The goal is a density of 5.9 g/cm³, within 0.1 g/cm³, for YN (rock salt). The setting to adjust is the share of Y replaced by In, and each run uses r2SCAN in VASP. The settings that can be run are 0, 25, 50, 75 and 100 %, and nothing in between.

A first calculation at 75 % yields 7.7 g/cm³. Next, to find out which way to move from a value that is too high, we run at 100 %: 8.4 g/cm³. The last two runs, joined by a straight line, point to about 11 %. At 0 %, the nearest setting available, the result is 5.8 g/cm³. That is close enough to 5.9 g/cm³ to lie within the tolerance, so the search stops after three runs.